**Selecting from films with (010) faces by electron affinity**

Among 13 films with (010) faces, we seek one with an electron affinity of 0.76 eV ± 0.10 eV, computing candidates in turn with HSE06@PBE using GPAW 26.7.0. Before these calculations, each structure was relaxed with r2SCAN.

From earlier calculations, the candidates have the following band gaps:

```
candidate,crystal structure,film,band gap (eV)
ZnBeHgTe3(010),Cm,8.5 Å,2.3
Al2In2BP5(010),Cm,7.7 Å,2.0
TaNbO5(010),P2_1/m,3.8 Å,4.7
Al4GaSb4As(010),Cm,6.5 Å,0.7
AlB3P2N2(010),Cm,7.6 Å,1.7
ZnSnAsP(010),Cc,8.1 Å,1.2
Al2PN(010),Cm,5.2 Å,2.7
LaCO(010),C2/m,4.0 Å,5.0
AlGaS3(010),Cc,6.4 Å,3.3
MgZnO2(010),Pmc2_1,22.4 Å,3.4
Cd3Se2S(010),Cmc2_1,11.0 Å,2.0
SrSnS2(010),P2_1/c,5.8 Å,2.4
GeSnTe2(010),Cm,8.6 Å,1.1
```

Among films with (010) faces, a larger band gap has mostly gone with a smaller electron affinity in earlier results, and this guides the search.

For TaNbO5(010), the first candidate, the electron affinity is 3.25 eV. Since the value lies above the target, we turn to LaCO(010), whose band gap is larger at 5.0 eV. It gives 0.81 eV. The search stops here: this is the crystal sought.